## Setting the density of CdTe (rock salt) through the share of Cd replaced by Zn

Which share of Cd replaced by Zn brings the density of CdTe (rock salt) to 6.82 g/cm³ within 0.01 g/cm³? r2SCAN runs in VASP decide it. Runs are possible only at 0, 25, 50, 75 and 100 %.

Start at 25 %, giving 6.98 g/cm³. Above target, direction unknown. Second run at 50 %: 6.90 g/cm³. A straight line through the last two results points to about 75 %. 75 % is the nearest setting and gives 6.85 g/cm³. By a linear estimate the target lies at about 90 %. Next run at 100 %, the nearest setting: 6.82 g/cm³. This is within tolerance, and the search ends after four runs.